Using r2SCAN in the unnamed code, we went through 12 crystals that contain vanadium one candidate at a time, looking for one with a formation energy of -1.129 eV/atom, within 0.100 eV/atom. The volume per atom of each candidate is known from earlier calculations and is listed below.

| candidate | volume per atom (Å³) |
|---|---|
| LaVO4 (I4_1/amd) | 15.202 |
| Ti2NbVN4 (Cmmm) | 9.592 |
| ZrV2CN2 (P3m1) | 9.933 |
| Nb2V2CN3 (P4mm) | 9.929 |
| NbVC (P3m1) | 12.497 |
| Nb3VCN3 (P3m1) | 10.468 |
| Nb5V4W (P4/mmm) | 15.976 |
| VRh8 (I4/mmm) | 13.604 |
| ZrNbV4 (Cm) | 15.742 |
| V2W3C5 (P-6m2) | 9.972 |
| NbVN2 (Pmm2) | 9.728 |
| ScTaVAlO8 (I-4) | 10.163 |

In earlier results for crystals that contain vanadium, candidates with a larger volume per atom mostly also had a higher formation energy, so we let the volume per atom steer the search.

1. The search starts with ZrNbV4, which gives 0.022 eV/atom.
2. To bring the result down, we pick a crystal with a smaller volume per atom, namely NbVC (12.497 Å³), and obtain -0.547 eV/atom.
3. This is too high, so we turn to a crystal with a smaller volume per atom: Nb3VCN3, whose volume per atom is 10.468 Å³. It gives -1.047 eV/atom.

This is close enough to -1.129 eV/atom to satisfy the tolerance, and we take this crystal as the result.